The question for WMo3Se4S4 (P3m1) is which strain along [11-20] under uniaxial stress puts its uniaxial stress at -5.27 GPa, allowing 0.70 GPa either way. We find out with PBE+D3(BJ) calculations in VASP 6.6.1. The settings available for the runs were -3, -1.5, +1.5 and +3 %, and no others.

We start at +1.5 %, which gives 2.87 GPa. The value so far is too high. Since more stretching needs more tensile stress, the next setting should lie on the side that corrects this, so we try -1.5 %, which gives -3.17 GPa. Drawing a straight line through the last two results, we expect the target at about -2.5 %. The nearest setting we can use is -3 %. It gives -6.81 GPa. Neither -3 % nor -1.5 % brings the result within the tolerance, although the target of -5.27 GPa lies between the two, and no setting sits between them. The best we can do is -3 %, which gives -6.81 GPa. Drawing a straight line between the two results, the target would be reached at about -2.4 %.